For Ba2HfTiO6 (P4/mmm), the strain along [100] under uniaxial stress is varied until the volume per atom is 13.45 Å³ within 0.01 Å³. Each run is a PET-MAD-S 1.6+D3(BJ) calculation in UPET. Runs are possible only at -1.6, -0.8, 0, +0.8 and +1.6 %.

At 0 % the result is 13.57 Å³. Current result too high, and stretching a crystal usually gives it more volume, so the search moves to -0.8 %. Result: 13.51 Å³. Following a straight line through the last two runs, about -1.60 % should hit the target. At -1.6 %, the nearest setting available, the result is 13.45 Å³. This is within the tolerance, so the search ends.